For ReB2 (P6_3/mmc), runs with r2SCAN in VASP 6.6.1 were used to locate the pressure that gives a density of 12.85 g/cm³ ± 0.03 g/cm³. Calculations are available only at the following settings: 0, 2, 4 and 8 GPa.

The search begins at 0 GPa, where the result is 12.62 g/cm³.

As pressure raises the density, and the value obtained so far was too low, the search continued with 2 GPa. The result was 12.69 g/cm³.

On a straight line through the last two results, the target lies at approximately 6.6 GPa. At 8 GPa, the closest available setting, the value is 12.90 g/cm³.

The results at 2 GPa and 8 GPa bracket the target. A run at the intermediate setting 4 GPa gives 12.76 g/cm³.

No setting meets the tolerance. The target of 12.85 g/cm³ lies between the results for the neighbouring settings 4 GPa and 8 GPa, but neither is close enough. The closer of the two is 8 GPa, with 12.90 g/cm³. A straight line between the two results reaches the target at about 6.6 GPa.